## The biaxial strain in the (001) plane needed for a chosen mean nearest-neighbour distance in ZnSiN2 (Pna2_1)

Target: a mean nearest-neighbour distance of 1.824 Å for ZnSiN2 (Pna2_1), with a tolerance of 0.001 Å. We vary the biaxial strain in the (001) plane and calculate each case with r2SCAN in GPAW. Only -0.5, 0, +0.5 and +1 % are possible settings for a run here.

The first calculation is at 0 %, and it gives 1.814 Å. The value so far is too low. Since stretching a crystal usually moves its atoms apart, the next setting to try is +0.5 %, and it gives 1.819 Å. A straight line through the last two runs reaches the target at about +1.00 %. The nearest available setting is +1 %, and it gives 1.824 Å. This is close enough to 1.824 Å, within the tolerance. The search ends after three runs.